Search over biaxial strain in the (010) plane for a chosen mean nearest-neighbour distance of ScNb2AlO8 (C222)

Calculations with PBEsol in VASP were used to find at which biaxial strain in the (010) plane the mean nearest-neighbour distance of ScNb2AlO8 (C222) came to 1.9777 Å, within 0.0020 Å. The runs were restricted to the following settings: 0, +1.2, +2.4 and +3.6 %.

The run at +1.2 % came first and gave 1.9647 Å. The value so far was too low. Since stretching a crystal usually moves its atoms apart, the next run used +2.4 %, which gave 1.9777 Å. This lay within the tolerance, and no further settings were tried.